Searching crystals that contain germanium for a target minimum direct gap

We search 11 crystals that contain germanium for one with a minimum direct gap of 1.202 eV, within 0.070 eV, and calculate each candidate in turn with PBE in FLEUR. All structures come from a prior relaxation with PBEsol. The following table gives the mean atomic mass, known in advance, for each candidate.

| candidate | structure | mean atomic mass (u) |
|---|---|---|
| SrGaGeH | P3m1 | 57.75 |
| GeO2 | Pa-3 | 34.88 |
| Si5Ge3 | Cm | 44.79 |
| ZrGeO4 | Pc | 37.98 |
| ZnGeN2 | R-3m | 41.51 |
| Ge3N4 | Fd-3m | 39.13 |
| Y2Ge2Te5 | P-3m1 | 106.79 |
| SiGe | Imm2 | 50.36 |
| SrAlGeH | P3m1 | 47.06 |
| HfNiGe | half-Heusler | 103.27 |
| HfTi2GeO8 | Pmmm | 39.57 |

For crystals that contain germanium, earlier results link a higher mean atomic mass to a smaller minimum direct gap in most cases, and we pick candidates accordingly.

We begin with SiGe and obtain a minimum direct gap of 0.461 eV. This is too low, so we move to a crystal with a lower mean atomic mass: GeO2, with 34.88 u. It gives 1.192 eV. This crystal matches the target of 1.202 eV, and the search ends.